# Adjusting the pressure to set the density of Mg2GeSnO6 (R3)

Let us ask at what pressure the density of Mg2GeSnO6 (R3) equals 5.32 g/cm³, allowing a tolerance of 0.01 g/cm³. The answer comes from calculations with rigid-ion Morse, made in LAMMPS 22 Jul 2025. For this question the available settings are 0, 2, 4 and 8 GPa, and the answer must be drawn from among them.

The first run, at 0 GPa, gives 5.23 g/cm³.

It helps here to recall that pressure raises the density. The value obtained so far is too low, so the next run uses 4 GPa, on the side this indicates, and yields 5.36 g/cm³.

A straight line through the last two runs reaches the target at about 2.8 GPa. The nearest setting available is 2 GPa, which gives 5.30 g/cm³.

Between the results for 2 GPa and 4 GPa, which are neighbours among the available settings, lies the target of 5.32 g/cm³. Neither result falls within the tolerance, so no setting satisfies the search. The nearer is 2 GPa, giving 5.30 g/cm³, and a straight line between the two results would reach the target at about 2.7 GPa.

The following table summarizes the runs just described, listed in the order in which they were made.

\begin{tabular}{lr}
\hline
pressure (GPa) & density (g/cm³) \\
\hline
0 & 5.23 \\
4 & 5.36 \\
2 & 5.30 \\
\hline
\end{tabular}